This search looks for the biaxial strain in the (0001) plane that brings the density of Li2AgHF2 (P-3m1) to 4.639 g/cm³, to within 0.008 g/cm³, using PBEsol calculations in VASP. The set of permitted settings is limited to -2.25, -1.5, -0.75 and 0 %.

The first run, at -0.75 %, gives 4.532 g/cm³.

The result is too low, and because stretching a crystal usually lowers its density, the search moves to -2.25 %. This run gives 4.638 g/cm³.

The target of 4.639 g/cm³ is met within the tolerance after two runs.